I tried to identify which of 12 crystals that contain zirconium has a density matching 5.713 g/cm³ within 0.100 g/cm³. For this I ran r2SCAN+D3(BJ) calculations in VASP 6.6.1, one candidate at a time. Since the mean atomic mass was already available for all candidates, I collected it in this table.

```
candidate,structure,mean atomic mass (u)
ZrTiSeS3,P3m1,52.37
ZrTe2,R-3m,115.47
ZrHfSe3S,C2/m,89.78
ZrSe2,P6_3/mmc,83.06
ZrSn3Se8,P-3m1,89.93
ZrHfTaNbSe8,P2/m,97.94
ZrPtS4,P2/m,69.09
ZrHf4Se10,P-3m1,106.33
ZrHf2S6,P-3m1,71.17
ZrTaW2SeS7,Pm,78.60
ZrHfTaNbSe8,Pm,97.94
Zr2SeS3,Cm,59.60
```

My choice was guided by a trend in earlier results for crystals that contain zirconium: those with a higher mean atomic mass mostly also have a higher density. The first candidate I calculated was ZrTiSeS3, and its density came out as 4.017 g/cm³. This was too low, so I chose a crystal with a higher mean atomic mass next: ZrSe2, whose mean atomic mass is 83.06 u. It gave 5.388 g/cm³. From a linear estimate based on the last two results, the target should lie near a mean atomic mass of 90.34 u. The closest remaining candidate was ZrSn3Se8, at 89.93 u, which gave 5.696 g/cm³. This crystal is the one I was looking for, so the search ended there.